LaMg7 (P4/mmm): finding the biaxial strain in the (001) plane that gives the wanted mean nearest-neighbour distance

At what biaxial strain in the (001) plane does the mean nearest-neighbour distance of LaMg7 (P4/mmm) reach 3.1329 Å, within 0.0010 Å? We answer this with PBEsol calculations in the unnamed plane-wave code. Keep the available settings in mind. They are -2, -1, 0, +1 and +2 %, and nothing in between.

At 0 %, the first run gives 3.1391 Å. The last value was too high. Since stretching a crystal usually moves its atoms apart, the right move is toward -2 %. The result there is 3.1292 Å.

Using a straight line through the last two runs, we expect the target near -1.3 %. The closest setting is -1 %, and it gives 3.1336 Å. Good, that is within the tolerance. No more runs are needed.